Aim of this series: pick out, from 11 films that contain iodine, a crystal with an electron affinity of 3.1 eV within 0.1 eV, calculating one candidate at a time with PBEsol in VASP.

The table below records the band gap of the candidates, taken from earlier calculations.

```
candidate	crystal structure	film	band gap (eV)
CsI(110)	rock salt	5.4 Å	3.9
RbKIBr(110)	P4/mmm	13.8 Å	4.0
Tl3IBr2(11-20)	P-6m2	4.5 Å	2.6
Li2IBr(11-20)	–	8 Å, I at the surface	4.5
BiSI(010)	Pnma	8.3 Å	1.9
Ag3IBr2(110)	I4/mmm	8.7 Å	0.9
CuAgI2(11-20)	P3m1	6.5 Å	1.9
Mg3H2I2Cl2(100)	–	7 Å, I at the surface	2.5
Cd2As3I(001)	C2/c	7.8 Å	0.4
Cs2SnI6(111)	Fm-3m	6.7 Å	0.6
Mg2AsI(11-20)	R3m	4.4 Å	1.9
```

Guide for the choice: in earlier results for films that contain iodine, those with a larger band gap mostly had a smaller electron affinity. Run 1 was on Ag3IBr2(110). The electron affinity came to 4.4 eV. To bring the value down toward the target, a larger band gap was tried: Mg3H2I2Cl2(100), at 2.5 eV, which gave 3.2 eV. The value fell within the tolerance, so the search ended with this crystal.